Ga2O3 (R-3c): mean nearest-neighbour distance as controlled by biaxial strain in the (10-10) plane

Using r2SCAN in the unnamed code, the biaxial strain in the (10-10) plane was adjusted from run to run to bring the mean nearest-neighbour distance of Ga2O3 (R-3c) to 1.9095 Å, within 0.0020 Å. The available settings are limited to -3.6, -2.4, -1.2 and 0 %.

Starting at 0 %, the value obtained is 1.9253 Å.

It is known that stretching a crystal usually moves its atoms apart. As the value at this point was too high, −1.2 % was chosen next and returned 1.9101 Å.

This meets the target within the tolerance, and the search finished after two runs.